### Selection of a crystal by density from crystals of space group I-4 that contain nitrogen

Among 15 crystals of space group I-4 that contain nitrogen, we search for one with a density of 9.6 g/cm³, within 0.1 g/cm³. Candidates are calculated one at a time with PBE in Quantum ESPRESSO.

The table lists the known mean atomic mass of every candidate.

| candidate | mean atomic mass (u) |
|---|---|
| TiSi5N8 | 21.5 |
| Al2GaInN4 | 36.8 |
| ZrSi5N8 | 24.6 |
| Mg2SiSnN4 | 31.4 |
| HfSi5N8 | 30.8 |
| Si5GeN8 | 23.2 |
| SiGe5N8 | 35.9 |
| ScAl2InN4 | 33.7 |
| TiSi4GeN8 | 24.6 |
| Hf5GeN8 | 76.9 |
| Ti5SiN8 | 27.1 |
| ZrSi4GeN8 | 27.7 |
| AlNO4 | 17.5 |
| HfSi4GeN8 | 34.0 |
| Si4GePbN8 | 36.0 |

Among crystals of space group I-4 that contain nitrogen, a higher mean atomic mass has mostly gone with a higher density in earlier results. The search uses this as a guide.

The density of TiSi5N8, the first candidate, comes out as 3.5 g/cm³.

Since the value falls short of the target, Al2GaInN4 follows, with a higher mean atomic mass (36.8 u) and a result of 5.1 g/cm³.

To raise the result, Hf5GeN8 is chosen for its higher mean atomic mass of 76.9 u. It gives 9.6 g/cm³.

This is within tolerance of the target, 9.6 g/cm³, so this crystal is the one sought. The search took three runs.